The aim is to find the pressure at which VPtS4 (P2/m) has a lattice parameter c of 5.971 Å, to within 0.001 Å. I use PBE+D3(BJ) in the unnamed code. Available settings: 0, 0.5, 1 and 2 GPa. Calculations at other settings are not possible.

At 0 GPa, the result is 5.984 Å.

Result so far: too high. It is known that pressure usually shortens the lattice parameters, which points to 0.5 GPa. That run gives 5.978 Å.

The linear estimate from the last two runs is about 1.08 GPa. I run the closest setting, 1 GPa, and get 5.971 Å.

The value is close enough to 5.971 Å, so I end the search after three runs.